# Using biaxial strain in the (001) plane to adjust the density of VWO5 (Pmn2_1)

The goal is a density of 5.96 g/cm³ for VWO5 (Pmn2_1), with a tolerance of 0.02 g/cm³. We vary the biaxial strain in the (001) plane and calculate each case with r2SCAN in VASP. Runs can only be made at -2.4, -1.2, 0, +1.2 and +2.4 %.

The first run, at 0 %, gives 5.79 g/cm³. Here the result is too low. Since stretching a crystal usually lowers its density, we can tell where to look rather than guess. The next run uses -1.2 %, and it yields 5.88 g/cm³.

A linear estimate from the last two runs puts the target at about -2.3 %. The closest setting we can use is -2.4 %, and it gives 5.95 g/cm³. That is close enough to 5.96 g/cm³, and we can stop here.